**Search over biaxial strain in the (100) plane for a target band gap of CdSiAs2 (I-42d)**

Using PBEsol+D3(BJ) in GPAW, I searched for the biaxial strain in the (100) plane at which CdSiAs2 (I-42d) has a band gap of 0.477 eV, within 0.010 eV. For the structures I relied on a prior relaxation with HSE06. Only the settings -1, 0, +1 and +2 % are open to calculation here.

My first run was at +1 %, and the result is 0.498 eV. Since the result is too high and one run cannot show the direction, I ran a second calculation at 0 %. The result is 0.551 eV. The step took the result away from the target, so I tried +2 % instead, which gives 0.441 eV. Neither +1 % nor +2 % gives a result within the tolerance, although 0.477 eV lies between the two, and no setting lies between them. I report +1 % as the closest, at 0.498 eV. A straight line through both results meets 0.477 eV at about +1.4 %.